Using PW91 in GPAW, we calculate the band gap of 8 crystals that contain zinc one by one until one comes within 0.06 eV of 1.28 eV. The crystal structures had been relaxed with PBE before these calculations.

Here are the candidates with their known mean atomic mass:

```
candidate	mean atomic mass (u)
ZnIr3N (Pm-3m)	131.2
Zn3Cd2Hg3S8 (P3m1)	80.0
Zn2GeSnN4 (Pc)	47.3
MgZn3SeS3 (Amm2)	49.4
Mg2ZnCdAgAu (P3m1)	88.5
ZnAg2O2 (P2_1/c)	62.6
BaZnPdAs2 (C2/m)	91.8
ZnBeTeSe (R3m)	70.2
```

To choose among the candidates, we lean on earlier results for crystals that contain zinc. In those, a higher mean atomic mass mostly came with a smaller band gap. We start with Mg2ZnCdAgAu, which gives 0.00 eV. Too low, so the next candidate should have a lower mean atomic mass. We take MgZn3SeS3 (49.4 u) and get 1.79 eV. A linear estimate based on the last two results lands at a mean atomic mass of about 60.5 u. The nearest remaining candidate, ZnAg2O2 (62.6 u), gives 0.00 eV. The search ends here. From the numbers so far and the rule guiding the search, the crystal we want needs a mean atomic mass somewhere between 49.4 u and 62.6 u. None of the candidates still untested falls in that range, so we are stopping. The best we saw was MgZn3SeS3, with 1.79 eV.